### Ti3Co3SiGe2 (P-6): biaxial strain in the (0001) plane required for a target volume per atom

Calculations with PBEsol in VASP serve to find the biaxial strain in the (0001) plane at which the volume per atom of Ti3Co3SiGe2 (P-6) equals 13.28 Å³ within 0.02 Å³. Runs could be performed at -1, 0, +1 and +2 % and at no other settings.

The initial run at −1 % yields 12.92 Å³.

The value so far is too low. Since stretching a crystal usually gives it more volume, the next setting is +1 %, which gives 13.18 Å³.

A linear estimate from the last two runs puts the target near +1.8 %. The closest setting available is +2 %, which gives 13.29 Å³.

This lies within the tolerance, and the search ends after three runs.

The following table gives all runs in the order of their execution.

```
strain (%)	volume per atom (Å³)
-1	12.92
1	13.18
2	13.29
```